Finding the strain along [0001] under uniaxial stress that gives GaIn4Sb3P2 (R3m) its target mean nearest-neighbour distance

This part of the work searches over strain along [0001] under uniaxial stress for GaIn4Sb3P2 (R3m) until its mean nearest-neighbour distance matches 2.660 Å to within 0.001 Å, using PBE calculations in VASP. Runs are only possible at 0, +0.8, +1.6 and +2.4 %.

Starting from 0 %, we get 2.654 Å. Our current value is too low, and stretching a crystal usually moves its atoms apart. That tells us which side to search, so the next setting was +0.8 %, giving 2.659 Å. This meets the target: +0.8 % gives 2.659 Å, after two runs.